**Biaxial strain in the (100) plane required for a target density in Mg4Si2GeSnO12 (P1)**

Task: find the biaxial strain in the (100) plane at which the density of Mg4Si2GeSnO12 (P1) reaches 3.57 g/cm³, within 0.01 g/cm³. Calculations with SevenNet-l3i5 in SevenNet answer this. Calculations can be set up at -1, 0, +1 and +2 % and at no other settings.

At 0 %, the result is 3.61 g/cm³. The value is too high. Since stretching a crystal usually lowers its density, the next run uses +2 %, which gives 3.52 g/cm³. A straight-line estimate gives about +0.9 %. The nearest setting, +1 %, yields 3.57 g/cm³. The search ends at +1 %: 3.57 g/cm³ meets 3.57 g/cm³, after three runs.